Here we search among 11 crystals that contain arsenic for a band gap of 3.41 eV. A result within 0.04 eV counts as a match. We calculate the candidates one after another with PBE+D3 in Quantum ESPRESSO 7.5. The crystal structures used here were relaxed beforehand with a different method, PBEsol.

The table below lists the mean atomic mass of each candidate, which is already known:

| candidate | structure | mean atomic mass (u) |
|---|---|---|
| AlInAsP | P3m1 | 61.9 |
| In5As2P3 | R3m | 81.7 |
| SrCd2As2 | P-3m1 | 92.5 |
| AlTlAsP | P3m1 | 84.3 |
| ZnAgAs | half-Heusler | 82.7 |
| Al2InBSb2AsP | Pmm2 | 66.1 |
| Ga2BiAs | P3m1 | 105.8 |
| Al3Sb2As | P3m1 | 66.6 |
| AlSbAsP | P3m1 | 63.7 |
| BiAsO4 | I-4 | 58.0 |
| Ga2AsP | P-4m2 | 61.3 |

Earlier results for crystals that contain arsenic show that those with a higher mean atomic mass mostly have a smaller band gap. We can use this to guide our choice among the candidates.

Our first choice is In5As2P3, and the calculation gives 0.15 eV.

Too low, so next comes Ga2AsP with a lower mean atomic mass of 61.3 u, giving 1.11 eV.

Since the value is too low, a crystal with a lower mean atomic mass is chosen next. This is BiAsO4, with 58.0 u, and it gives 3.39 eV.

This falls within the tolerance, so the search is complete after three runs, and this crystal is our answer.